# Solving for biaxial strain in the (111) plane at a prescribed Poisson's ratio of CaTe (rock salt)

Question: at which biaxial strain in the (111) plane does the Poisson's ratio of CaTe (rock salt) reach 0.2448, within 0.0007? Answered by calculations with PBEsol in Quantum ESPRESSO. Only the settings -3, -2, -1 and 0 % are available for calculation.

First result, at −2 %, is 0.2493.

The value is too high. One run does not give the direction, so a second run follows at −1 %: 0.2446.

This is close enough to the target, and the search ends here after two runs.

For exactly 0.2448, interpolation between runs points to about −1.04 %.